The target is a band gap of 3.14 eV for ZnN2O6 (Pa-3), with a tolerance of 0.01 eV. We vary the biaxial strain in the (110) plane and compute each setting with PBEsol in VASP. The setup permits runs at -4.5, -3, -1.5 and 0 %. No intermediate or further settings enter the calculation.

The first run, at 0 %, gives 3.37 eV.

The first run uses the outermost setting and returns a value that is too high, so every remaining candidate lies on one side of it. The next run uses -3 % and gives 3.21 eV.

The last two runs define a line that meets the target at roughly -4.3 %. We take the nearest setting, -4.5 %, and get 3.14 eV.

This lies within the tolerance, and the search ends after three runs.